Among 10 crystals that contain aluminium, which one has a formation energy of -0.739 eV/atom, to within 0.060 eV/atom? Candidates are calculated one after the other with r2SCAN in VASP 6.6.1. The table below gives the known mean atomic mass of every candidate.

| candidate | structure | mean atomic mass (u) |
|---|---|---|
| Al4Pt2Ru2Mo | P3m1 | 88.5 |
| Al3Ni4 | I4/mmm | 45.1 |
| Al4AsP3 | R3m | 34.5 |
| AlAgO2 | P6_3/mmc | 41.7 |
| Y2ScAl8InN12 | Cm | 30.1 |
| AlNi | WC type | 42.8 |
| AlGa4Sb5 | R3m | 91.5 |
| AlMo | Cmme | 61.5 |
| ZnAl6Hg | P4/mmm | 53.5 |
| Al4Cu4Se7S | Imm2 | 59.2 |

In earlier results for crystals that contain aluminium, those with a higher mean atomic mass have mostly shown a higher formation energy. The search makes use of this relation when selecting candidates.

The search begins with Al3Ni4. Its formation energy is calculated to be -0.412 eV/atom.

Being above the target, this result points to a crystal with a lower mean atomic mass. Al4AsP3, whose mean atomic mass is 34.5 u, gives -0.713 eV/atom.

With this result the search is complete after two runs. The crystal matches -0.739 eV/atom within the tolerance.